The task is to find the strain along [11-20] under uniaxial stress at which BiSbTe3 (P3m1) has a minimum direct gap of 0.417 eV, within 0.010 eV, using r2SCAN+D3(BJ) in GPAW. Calculations are available only at the following settings: 0, +1.5, +3 and +4.5 %.

The first run, at +1.5 %, gives 0.353 eV.

The value is too low. With only one run the direction is unknown, so a second run follows at +4.5 %, giving 0.165 eV.

By a linear estimate, the target lies at about +0.5 %. The next run uses the nearest available setting, 0 %, and gives 0.422 eV.

The target of 0.417 eV is thus met within the tolerance, and the search stops here.

All runs, in the order performed, are collected in the table below.

| strain (%) | minimum direct gap (eV) |
|---|---|
| 1.5 | 0.353 |
| 4.5 | 0.165 |
| 0 | 0.422 |